For AuPt (P4/mmm), the aim is a volume per atom of 15.826 Å³, within 0.005 Å³, and the quantity to be varied is the biaxial strain in the (110) plane. The calculations were carried out at the PET-OMAD-S level in UPET 0.3.1. Calculations are, however, available only at -1, -0.5, 0, +0.5 and +1 %, so the answer must be drawn from these settings alone.

The calculation at 0 % returns 15.878 Å³. Because stretching a crystal usually gives it more volume, a value that is too high indicates which side of the range to explore. The next run, at -0.5 %, yields 15.854 Å³. Drawing a straight line through the two most recent results, one expects the target at roughly -1.08 %. At -1 %, the nearest available setting, the value is 15.826 Å³. As this is within the tolerance of the target, the search is complete, having required three runs in all.

The calculations just described are summarised, run by run and in the order performed, in the following table.

| strain (%) | volume per atom (Å³) |
|---|---|
| 0 | 15.878 |
| -0.5 | 15.854 |
| -1 | 15.826 |